The target is a lattice parameter a of 6.0077 Å, with a tolerance of 0.0700 Å. We compute candidates from 13 crystals with the zinc-blende structure one after the other, using TPSS in VASP.

The mean atomic mass is already known for every candidate. The table lists it:

<table>
<tr><th>candidate</th><th>mean atomic mass (u)</th></tr>
<tr><td>MgSe</td><td>51.6</td></tr>
<tr><td>ZnS</td><td>48.7</td></tr>
<tr><td>AlP</td><td>29.0</td></tr>
<tr><td>InP</td><td>72.9</td></tr>
<tr><td>GaAs</td><td>72.3</td></tr>
<tr><td>ScN</td><td>29.5</td></tr>
<tr><td>AlN</td><td>20.5</td></tr>
<tr><td>InSb</td><td>118.3</td></tr>
<tr><td>BP</td><td>20.9</td></tr>
<tr><td>InN</td><td>64.4</td></tr>
<tr><td>CdSe</td><td>95.7</td></tr>
<tr><td>GaP</td><td>50.3</td></tr>
<tr><td>BN</td><td>12.4</td></tr>
</table>

The choice follows a trend seen in earlier results for crystals with the zinc-blende structure. Those with a higher mean atomic mass mostly also have a larger lattice parameter a. We start with ScN. The calculation gives 4.8955 Å. To raise the result, we pick GaAs, whose mean atomic mass is higher at 72.3 u. The calculation gives 5.7134 Å. From a linear estimate through the last two points, the target lies at a mean atomic mass of about 87.7 u. CdSe, at 95.7 u, comes closest and returns 6.2012 Å. The result lies above the target. We move to a lower mean atomic mass and choose InP (72.9 u), which yields 5.9505 Å. With its value inside the tolerance around the target of 6.0077 Å, this crystal completes the search after four runs.